To determine the strain along [001] under uniaxial stress at which ZnCdO2 (P4/mmm) attains a density of 7.170 g/cm³, within 0.004 g/cm³, a series of MACE-MPA-0 calculations was carried out in MACE 0.3.16. Calculations are available only at 0, +1.2, +2.4 and +3.6 %, so the search is confined to these settings.

The search begins at 0 %, where the value is 7.223 g/cm³.

It is known that stretching a crystal usually lowers its density. As the result so far was too high, the search continued with +2.4 %, yielding 7.171 g/cm³. That result falls within the tolerance, which brought the search to an end.